### Matching a target band gap within a set of crystals of space group P3m1

The question here is which of 14 crystals of space group P3m1 has a band gap of 3.6 eV, within 0.1 eV, where the band gap is calculated with PBE0 in PySCF one candidate at a time. The geometries were taken from an earlier relaxation with PBEsol.

Each candidate's mean atomic mass is known in advance, as shown in the following table.

| candidate | mean atomic mass (u) |
|---|---|
| ScAl2InN4 | 33.72 |
| YAlN2 | 35.98 |
| Zn2TeS | 72.60 |
| Hg2TeS | 140.21 |
| AlAgS2 | 49.74 |
| Al3As2P | 43.63 |
| Ga2BiAs | 105.84 |
| Cu4BrCl3 | 55.05 |
| Ga3AsP2 | 57.67 |
| ScBN2 | 20.95 |
| ScInN2 | 46.95 |
| Al2AsP | 39.96 |
| Cd2TeS | 96.12 |
| YGaN2 | 46.66 |

For crystals of space group P3m1, earlier results suggest that the mean atomic mass and the band gap mostly move in opposite directions, so those with a higher mean atomic mass tend to have a smaller band gap. This guides the choice.

Starting with Al2AsP, the band gap is 3.1 eV. Because the result is too low, we choose ScBN2 next, whose mean atomic mass of 20.95 u is lower. Its value is 3.9 eV. A linear estimate based on the last two results points to a mean atomic mass of about 28.08 u. Among the candidates still open, ScAl2InN4 (33.72 u) is nearest, giving 3.6 eV. That matches the target of 3.6 eV closely enough, and this crystal is the one the search was after.